### Finding a target bulk modulus among crystals of space group P3m1 that contain sulfur

Target: a bulk modulus of 62.6 GPa, within 1.0 GPa, among 10 crystals of space group P3m1 that contain sulfur. Calculations are PBE+D3(BJ) in the unnamed plane-wave code, one candidate per run.

Here is the volume per atom of each candidate, as known from earlier work:

| candidate | volume per atom (Å³) |
|---|---|
| Ga4TeSeS2 | 24.210 |
| Ga4TeSe2S | 25.016 |
| W2Mo2TeSe6S | 19.986 |
| Ti2Se3S | 19.906 |
| Al4TeSe2S | 25.150 |
| ZrSnSe2S2 | 23.782 |
| ScInCS | 20.451 |
| ScInGeS | 24.436 |
| WMoSeS3 | 17.942 |
| In4TeSe2S | 29.919 |

Among crystals of space group P3m1 that contain sulfur, a larger volume per atom has mostly gone with a lower bulk modulus in earlier results, so I let that guide the choice.

Candidate 1 is Al4TeSe2S. Result: 30.3 GPa.

That falls short, so I went to a smaller volume per atom with WMoSeS3 (17.942 Å³): 61.8 GPa.

Good enough: this crystal meets the target, and it took two runs.